The in-plane stress of AuPd3 (Cu3Au type) as a function of biaxial strain in the (110) plane: locating the target

We want the biaxial strain in the (110) plane at which the in-plane stress of AuPd3 (Cu3Au type) comes to −4.741 GPa, give or take 0.500 GPa, and we are finding it with r2SCAN in VASP. We can carry out the calculations at -2, -1, +1 and +2 %, and at no other settings.

We started at +1 % and got 2.478 GPa. So far the result is too high. Since more stretching needs more tensile stress, we moved to −2 % next, and that gave −4.639 GPa. This is close enough to the target of −4.741 GPa, and we stop after two runs.